This search goes through 11 crystals with the bcc structure one at a time, calculating the elastic constant C11 with LDA in Quantum ESPRESSO 7.5, until one reaches 572 GPa within 20 GPa.

For each candidate, the volume per atom from previous calculations is listed below.

```
candidate  volume per atom (Å³)
Nb                       17.107
Ta                       17.188
In                       24.391
V                        12.537
Mo                       15.040
Sn                       25.317
Ti                       15.870
Au                       16.578
Cr                       10.860
Tl                       27.160
W                        15.356
```

Among crystals with the bcc structure, a larger volume per atom has mostly gone with a lower elastic constant C11 in earlier results. The search uses this as a guide.

Starting with V: 313 GPa.

As the result is below the target, the next candidate should have a smaller volume per atom. Cr, at 10.860 Å³, comes out at 573 GPa.

This crystal meets the target of 572 GPa, so no further candidates need checking.